The task is to find, among 10 films that contain gallium, a crystal whose minimum direct gap is 2.87 eV within 0.10 eV. We use HSE06 in the unnamed code and calculate one candidate after the other.

From earlier calculations we already know the mean nearest-neighbour distance of every candidate. Here they are:

```
candidate          crystal structure    film  mean nearest-neighbour distance (Å)
GaAlAs2(110)                   I-42d   6.0 Å                               2.4416
GaAg2BS4(100)                    I-4   8.2 Å                               2.0940
SrAlGaS4(100)                 P4/nbm  11.0 Å                               2.3798
TaGaO4(001)                     P2/c   5.0 Å                               1.8532
GaBiTeO6(11-20)                 P312   5.2 Å                               1.8817
Al2Ga3SbP4(11-20)                R3m   3.9 Å                               2.3221
NbGaO4(010)                     P2/c  11.1 Å                               1.8802
GaCdSbSe(11-20)                  R3m  10.8 Å                               2.5440
GaAlSb2(110)                   I-42d  17.4 Å                               2.6529
Ga2O3(010)                      Pbcn  10.0 Å                               1.9044
```

We pick candidates with one trend in mind. In earlier results for films that contain gallium, a larger mean nearest-neighbour distance mostly came with a smaller minimum direct gap.

1. Our first run is for GaAlAs2(110), which gives 1.07 eV.
2. Since we are below the target, we move to a smaller mean nearest-neighbour distance and try Ga2O3(010), with a mean nearest-neighbour distance of 1.9044 Å. This gives 2.71 eV.
3. Too low. Next is TaGaO4(001), whose mean nearest-neighbour distance is smaller, at 1.8532 Å. Its result is 4.65 eV.
4. Fitting a straight line through the last two results, the target lies near a mean nearest-neighbour distance of 1.9002 Å. So we try GaBiTeO6(11-20), with a mean nearest-neighbour distance of 1.8817 Å, and obtain 3.82 eV.

This is where the search stops without a match. Going by the results so far and the rule we used to pick candidates, the crystal we want should have a mean nearest-neighbour distance between 1.8817 Å and 1.9044 Å. None of the untried candidates falls in that window. The closest we got was Ga2O3(010), with 2.71 eV.